The aim was to find, among 11 crystals that contain selenium, a crystal whose effective hole mass equals 1.151 mₑ to within 0.030 mₑ. Each candidate was calculated in turn using LDA in GPAW 26.7.0. Prior to these calculations, all structures were relaxed with rev-vdW-DF2. Earlier calculations provide the minimum direct gap of each candidate. These are collected in the following table.

```json
[
  {"candidate": "W3MoSe8", "structure": "P-6m2", "minimum direct gap (eV)": 1.224},
  {"candidate": "MoTeSe", "structure": "P6_3mc", "minimum direct gap (eV)": 1.225},
  {"candidate": "W2TeSe3", "structure": "Pmn2_1", "minimum direct gap (eV)": 0.989},
  {"candidate": "Ge2SbSe2I3", "structure": "Cmcm", "minimum direct gap (eV)": 0.817},
  {"candidate": "Sn2Pb2Se3S", "structure": "Pm", "minimum direct gap (eV)": 0.761},
  {"candidate": "ZnGeSeS", "structure": "P-6m2", "minimum direct gap (eV)": 0.448},
  {"candidate": "Ge7SnTe3Se5", "structure": "Pm", "minimum direct gap (eV)": 0.573},
  {"candidate": "ZrSn2SeS5", "structure": "P3m1", "minimum direct gap (eV)": 0.997},
  {"candidate": "CdPbSe2", "structure": "P3m1", "minimum direct gap (eV)": 0.940},
  {"candidate": "Sn2SeS3", "structure": "P3m1", "minimum direct gap (eV)": 0.890},
  {"candidate": "Ge8Te2Se5S", "structure": "Pm", "minimum direct gap (eV)": 0.592}
]
```

In previous work on crystals that contain selenium, crystals with a larger minimum direct gap were found for the most part to have a larger effective hole mass. This observation informed the order in which candidates were examined.

We began with Ge8Te2Se5S, for which the effective hole mass was calculated to be 0.370 mₑ. To raise the value, a candidate with a larger minimum direct gap was selected. W3MoSe8, with 1.224 eV, gave 0.943 mₑ. Since the value was too low, MoTeSe was calculated next, its minimum direct gap of 1.225 eV being larger. The result was 1.169 mₑ. As the value lies within the tolerance, this is the crystal sought, found after three runs.